# Search over biaxial strain in the (0001) plane for a target density of ZnTe (P6_3mc)

The question addressed is at which biaxial strain in the (0001) plane the density of ZnTe (P6_3mc) reaches 5.818 g/cm³, within 0.020 g/cm³. This is answered by PBEsol calculations in ABINIT 10.8.3. The runs are limited to -2, -1, 0, +1 and +2 %, and no other settings can be calculated.

A first run was made at 0 %, giving 5.723 g/cm³. With the value so far being too low, the search is moved towards −2 %, because stretching a crystal usually lowers its density. This run gives 5.887 g/cm³. A straight line through the last two runs reaches the target at about −1.2 %. The nearest available setting, −1 %, was run next and gave 5.808 g/cm³. At −1 %, a value of 5.808 g/cm³ was found, which meets the target of 5.818 g/cm³. The search took three runs.